# Finding the pressure that gives TaGeSnC (P3m1) a target volume per atom

The goal is the pressure that brings the volume per atom of TaGeSnC (P3m1) to 16.74 Å³, within 0.09 Å³. We calculate with PBEsol in VASP. For this question, the data set offers runs at 0, 3, 6 and 12 GPa and nowhere else.

At 3 GPa, the first calculation yields 17.91 Å³. The current value is too high, and pressure lowers the volume per atom. The search therefore continues with 12 GPa, where it finds 16.70 Å³. With this result inside the tolerance, the search is complete.